At which biaxial strain in the (0001) plane does the volume per atom of HfTa2C3 (P-3m1) reach 11.441 Å³, within 0.030 Å³? We answer this with PBE calculations in VASP 6.6.1. The choice is limited to -3.6, -2.4, -1.2 and 0 %, the only settings at which runs can be made.

The search begins at 0 %, which gives 11.616 Å³.

Because stretching a crystal usually gives it more volume, a value that is too high points to −1.2 %. That run gives 11.431 Å³.

The result is within the tolerance, so no more runs are needed. The search took two runs.

For exactly 11.441 Å³, interpolation between the runs gives about −1.14 %.